At what pressure does the density of TaVO5 (Cmmm) come to 4.32 g/cm³, within 0.01 g/cm³? To find out, we ran PBEsol calculations in SIESTA 5.4.2 at several settings. Only the settings 0, 1.5, 3, 4.5 and 6 GPa are available for runs, so the search is limited to these.

A first run at 4.5 GPa comes out at 4.46 g/cm³. Our current value is too high. Physics points the way here: pressure raises the density. Following that, we moved to 1.5 GPa and obtained 4.36 g/cm³. Drawing a straight line through the last two results puts the target near 0.3 GPa, so we run at 0 GPa, the closest setting available, and get 4.32 g/cm³. With that, the result sits within the tolerance of the target, and the search closes after three runs.